### Finding the share of P replaced by As at which VP (NiAs type) reaches a target lattice parameter a

We want a lattice parameter a of 3.299 Å for VP (NiAs type), within 0.008 Å. The setting to change is the share of P replaced by As. All runs are PET-OMat-S calculations in UPET. We can only run the calculation at 0, 33.3, 50, 83.3 and 100 %. No other settings are available.

The first run, at 83.3 %, gives 3.281 Å. The result is too low, and one run cannot tell us which way to move. At 50 % we get 3.243 Å. A linear estimate puts the target at about 99 %. We choose the nearest setting, 100 %. The run gives 3.300 Å. The value matches 3.299 Å within the tolerance, and no further run is needed.